Among 9 crystals that contain zinc, the one with a maximum zone-centre phonon frequency without LO shift of 178.6 cm⁻¹, within 40.0 cm⁻¹, is sought. The maximum zone-centre phonon frequency without LO shift is calculated with PET-OMat-S in UPET for one candidate at a time. The volume per atom of each candidate, known from earlier calculations, is listed below.

```
candidate   structure  volume per atom (Å³)
Zn5Te2S3          R3m                  23.8
KZnCO3F         P-6m2                  13.1
LiZnAsO4          I-4                  13.4
TiZnSn       P6_3/mmc                  18.1
Li3Zn           Fm-3m                  16.3
ZnGeB2C        Pmn2_1                  12.6
NbZn2Ni9       P4/mmm                  11.7
Zn3Cd2SnO6       P3m1                  14.9
Zn4TeSe3        Pm-3m                  20.8
```

In earlier results for crystals that contain zinc, the maximum zone-centre phonon frequency without LO shift is mostly lower when the volume per atom is larger. The selection of candidates is based on this.

1. The calculation of LiZnAsO4 is carried out first and gives 767.1 cm⁻¹.
2. The last result exceeds the target. A candidate with a larger volume per atom is therefore calculated: TiZnSn (18.1 Å³), which yields 186.7 cm⁻¹.

With this result inside the tolerance, the crystal is identified as the one sought, after two runs.